# The biaxial strain in the (0001) plane at which BN (P-6m2) reaches the volume per atom I was after

At which biaxial strain in the (0001) plane does the volume per atom of BN (P-6m2) come to 9.00 Å³, within 0.05 Å³? I tried to answer this with GFN1-xTB calculations in tblite. Only the following settings could be computed: -3, -1.5, 0, +1.5 and +3 %.

My first run, at 0 %, gives 9.26 Å³. So far the value was too high. It is well established that stretching a crystal usually gives it more volume, so the next setting to try was −3 %, and it gave 8.76 Å³.

Fitting a straight line to the last two runs points to about −1.6 %. The nearest setting, −1.5 %, gives 9.01 Å³. That result lies within the tolerance, so three runs were all it took.

Laid out in one place, and in the order in which they were made, the runs look like this.

| strain (%) | volume per atom (Å³) |
|---|---|
| 0 | 9.26 |
| −3 | 8.76 |
| −1.5 | 9.01 |